Picking a crystal with a given ionisation energy from films with (11-20) faces

The question here is which of 10 films with (11-20) faces has an ionisation energy of 5.180 eV, within 0.050 eV. We calculate the ionisation energy for one candidate at a time with r2SCAN in VASP. Before these calculations, all structures were relaxed with PBEsol. Here is the band gap of each candidate, taken from earlier calculations.

<table>
<tr><th>candidate</th><th>crystal structure</th><th>film</th><th>band gap (eV)</th></tr>
<tr><td>Zn3Cd2SeS4(11-20)</td><td>R3m</td><td>4.0 Å</td><td>2.763</td></tr>
<tr><td>AlGaSbAs(11-20)</td><td>R3m</td><td>4.2 Å</td><td>1.752</td></tr>
<tr><td>InAlSb2(11-20)</td><td>R3m</td><td>4.5 Å</td><td>1.504</td></tr>
<tr><td>GaInAsP(11-20)</td><td>R3m</td><td>8.1 Å</td><td>1.474</td></tr>
<tr><td>Ga2In2SbAsN2(11-20)</td><td>–</td><td>7 Å, Sb at the surface</td><td>0.232</td></tr>
<tr><td>InAlN2(11-20)</td><td>–</td><td>8 Å, In at the surface</td><td>1.404</td></tr>
<tr><td>RbTiPBr2(11-20)</td><td>P-6m2</td><td>6.3 Å</td><td>1.555</td></tr>
<tr><td>Mg3TeSeS(11-20)</td><td>P3m1</td><td>6.4 Å</td><td>2.916</td></tr>
<tr><td>MgCdTeS(11-20)</td><td>R3m</td><td>6.5 Å</td><td>2.397</td></tr>
<tr><td>Al2SbAs(11-20)</td><td>R3m</td><td>10.5 Å</td><td>0.722</td></tr>
</table>

To choose among the candidates, we lean on earlier results for films with (11-20) faces. In those, a larger band gap mostly came with a higher ionisation energy.

First up is InAlN2(11-20), with an ionisation energy of 5.471 eV.

That is too high. The next candidate, Al2SbAs(11-20), has a smaller band gap (0.722 eV) and gives 5.214 eV.

So this crystal matches within the tolerance, and the search stops here.